### Finding the shear strain between [110] and [001] at which Ge (diamond) attains a chosen mean nearest-neighbour distance

This section concerns the shear strain between [110] and [001] needed for the mean nearest-neighbour distance of Ge (diamond) to reach 2.445 Å, within a tolerance of 0.001 Å. I ran PBEsol calculations in VASP at successive settings. Calculations can be carried out only at the following settings: 0, +1.2, +2.4 and +3.6 %.

I started the search at +1.2 %, which gave 2.450 Å. With the result above the target and no direction yet known, I tried +2.4 % next, which gave 2.445 Å. This is close enough to 2.445 Å to fall within the tolerance, so no further runs were needed.